Among 10 crystals that contain carbon, we look for one with a Debye temperature of 783.17 K within 10.00 K. PBE calculations in CP2K handle one candidate after the other.

We already know the mean atomic mass of every candidate, as the following table shows.

```json
[
  {"candidate": "WMoSiC", "structure": "P3m1", "mean atomic mass (u)": 80.0},
  {"candidate": "Si4Ge3C", "structure": "P-43m", "mean atomic mass (u)": 42.8},
  {"candidate": "LaYB4C4", "structure": "P4/m", "mean atomic mass (u)": 31.9},
  {"candidate": "Si2Ge5C", "structure": "P-42m", "mean atomic mass (u)": 53.9},
  {"candidate": "SiCO4", "structure": "F-43m", "mean atomic mass (u)": 17.3},
  {"candidate": "TaC", "structure": "zinc blende", "mean atomic mass (u)": 96.5},
  {"candidate": "HfSiC2", "structure": "P3m1", "mean atomic mass (u)": 57.6},
  {"candidate": "Ge3C", "structure": "Pmn2_1", "mean atomic mass (u)": 57.5},
  {"candidate": "Sc3PbC", "structure": "Pm-3m", "mean atomic mass (u)": 70.8},
  {"candidate": "La3PbC", "structure": "Pm-3m", "mean atomic mass (u)": 127.2}
]
```

For crystals that contain carbon, earlier results link a higher mean atomic mass to a lower Debye temperature in most cases, and the choice of the next candidate follows this trend.

1. First, we calculate HfSiC2 and obtain 421.75 K.
2. To raise the value, the next candidate is SiCO4, with a lower mean atomic mass of 17.3 u. It gives 788.67 K.

This crystal reaches the target of 783.17 K within the tolerance, and the search stops.